In this exercise, the biaxial strain in the (100) plane is varied until the volume per atom of ZrSnSe2S2 (Pm) lies within 0.1 Å³ of 23.9 Å³. The volume per atom is calculated with LDA in CP2K. Runs can only be set up at the following settings: 0, +1.2, +2.4 and +3.6 %.

The search begins at +2.4 %, which gives 23.6 Å³.

So far the result is too low, and it is known that stretching a crystal usually gives it more volume. The search therefore continues with +3.6 % and obtains 23.9 Å³. This result lies within the tolerance, and the search ends here.